Finding the biaxial strain in its plane that gives PbI2 (single layer) a chosen film height

We want to find the biaxial strain in its plane at which PbI2 (single layer) has a film height of 3.67 Å, with a tolerance of 0.01 Å. To do this, we run PBEsol calculations in VASP at several settings. Keep in mind that the search is limited to the settings -1, 0, +1 and +2 %, because runs can only be carried out at these.

To start, we try 0 %, which gives 3.72 Å. This is too high, and a single run does not tell us which way to go. So we make a second run, at +1 %, which gives 3.67 Å. This result meets the target within the tolerance, so we stopped the search at this point.